**Worked example: which of the crystals that contain tantalum has the wanted volume per atom**

The task is to find, among 12 crystals that contain tantalum, a crystal with a volume per atom of 15.68 Å³, within 0.20 Å³. The volume per atom is computed for one candidate after another, using LDA in GPAW. The table below gives the known mean atomic mass of every candidate.

```
candidate     structure  mean atomic mass (u)
TaWMoAsP2            Cm                 99.60
ZrTaSi4            F222                 64.09
Ta3Mo             Fm-3m                159.70
Ta3Si             Pm-3n                142.73
TaNbC2            P-6m2                 74.47
TaWN2              P3m1                 98.20
TaRe2            I4/mmm                184.46
Ca2ScTaO6         Fm-3m                 40.21
Ta2W2Mo2As5P         Cm                110.59
Ta3Au             Pm-3n                184.95
TaRu               Cmmm                141.01
TiTaRe2            Pmmm                150.31
```

Among crystals that contain tantalum, a higher mean atomic mass mostly goes with a larger volume per atom. This is known from earlier results. It helps us choose the next candidate. We start with TaNbC2. The calculation gives 11.08 Å³. Too low. Next comes Ta3Au, with a higher mean atomic mass of 184.95 u. It yields 17.00 Å³. From the last two points, a straight line predicts a mean atomic mass of roughly 160.32 u. The nearest remaining crystal is Ta3Mo, with 159.70 u. It yields 16.53 Å³. The linear estimate gives a mean atomic mass of 114.04 u. The best match left is Ta2W2Mo2As5P, at 110.59 u. The calculation gives 15.70 Å³. This is within the tolerance. So this crystal is the one we were looking for.